Search for the biaxial strain in the (001) plane that brings the volume per atom of Al2Ru (Fddd) to 13.12 Å³, within 0.03 Å³, using r2SCAN calculations in VASP. Calculations are limited to the settings -3, -2, -1 and 0 %.

Began at 0 % and got 13.73 Å³. −1 % next, because the value is too high and stretching a crystal usually gives it more volume. Result: 13.52 Å³. The last two runs, joined by a straight line, meet the target at roughly −2.9 %. Using −3 %, the nearest available, gives 13.12 Å³. Inside the tolerance, so search finished. Total: three runs.